Calculations with r2SCAN in VASP 6.6.1 are used to find at which share of Ge replaced by Si the formation energy of Ge3C2 (Imm2) comes to 0.3893 eV/atom, within 0.0200 eV/atom. The available settings are 0, 16.7, 66.7, 83.3 and 100 %. No other settings can be run.

A first calculation at 66.7 % yields 0.0779 eV/atom.

The value is too low, and the direction is not yet known. A run at 0 % gives 0.4579 eV/atom.

From a straight line through the last two points, the target lies at about 12 %. The run at 16.7 % gives 0.3517 eV/atom.

The target of 0.3893 eV/atom lies between the results for 0 % and 16.7 %, which are neighbouring settings. Neither result is within the tolerance. The closest is 16.7 %, with 0.3517 eV/atom. A straight line between the two results reaches the target at about 11 %.